# Selection of crystals that contain tin by shear modulus

For 11 crystals that contain tin, the shear modulus is not yet known. The crystal that reaches 43.63 GPa, within 2.00 GPa, is located by calculating the candidates successively with MACE-MPA-0 in MACE 0.3.16.

The mean nearest-neighbour distance of each candidate, known from earlier calculations, is listed in the table below.

```
candidate    structure  mean nearest-neighbour distance (Å)
MnSnBi            Fmmm                                2.903
Si3Ge3Sn2           Cm                                2.454
MgSnN2             R3m                                2.069
NiCu2Sn         Pmn2_1                                2.592
Si5SnC6           P31m                                1.921
Ba3ZrNbSnO9       Amm2                                2.252
Sr2HfSnO6         P4/m                                2.191
MgGe2SnO7           C2                                1.820
Ru3OsGeSn3          P1                                2.581
Ba3ZrSn2O9      P4/mmm                                2.269
SnPbP2            P2/c                                2.440
```

Within crystals that contain tin, earlier calculations show that a lower shear modulus mostly accompanies a larger mean nearest-neighbour distance. Candidates are chosen with this in mind. For Ru3OsGeSn3, the first candidate, the calculation yields 74.47 GPa. Since the value is too high, MnSnBi is calculated next, its mean nearest-neighbour distance (2.903 Å) being larger. The result is 32.10 GPa. As the result falls short of the target, the next candidate should have a smaller mean nearest-neighbour distance. NiCu2Sn, with 2.592 Å, gives 44.02 GPa. This value agrees with the target of 43.63 GPa within the tolerance, so this crystal is the one sought.